The aim is to identify one of 14 crystals of space group Pm with a maximum zone-centre phonon frequency without LO shift of 762.57 cm⁻¹, accurate to 30.00 cm⁻¹, and PET-OMAD-S+D3(BJ) calculations in UPET are carried out candidate by candidate. The mean atomic mass of every candidate is already known and is listed in the following table.

```
candidate   mean atomic mass (u)
AlGa2BiN4                  53.93
In6SbAs4P                  95.11
MgZn2CdSe4                 72.92
ZrSi5N8                    24.55
Si7PbC8                    31.24
W2Mo2TeSe7                103.33
HfSi2GeO8                  36.27
W2Mo2SeS7                  71.91
Si7GeC8                    22.83
HfSi5N8                    30.78
HfSiGeN4                   47.89
CrMoO6                     30.49
ScAl3In4N8                 43.58
Si7SnC8                    25.71
```

Earlier results for crystals of space group Pm show that those with a higher mean atomic mass mostly have a lower maximum zone-centre phonon frequency without LO shift, and this trend guided the choice of candidates.

Si7PbC8 is taken as the first candidate and yields 938.58 cm⁻¹. Too high a result leads next to ScAl3In4N8, whose mean atomic mass of 43.58 u is higher, and the calculation gives 755.97 cm⁻¹. As this result meets the target within the tolerance, this crystal is the one being looked for, and the search was complete after two runs.